At which pressure does the change in volume per atom of CuPt (P4/mmm) come to −1.24 %, within 0.20 %? This was answered with PBEsol calculations in VASP 6.6.1. Runs were possible only at 3, 6, 9 and 12 GPa.

The search started at 9 GPa, which gave −3.60 %.

The value was below the target. With a single run the direction was unknown, so a second run followed at 3 GPa, giving −1.29 %.

The tolerance was met at this point, and the search for −1.24 % was complete.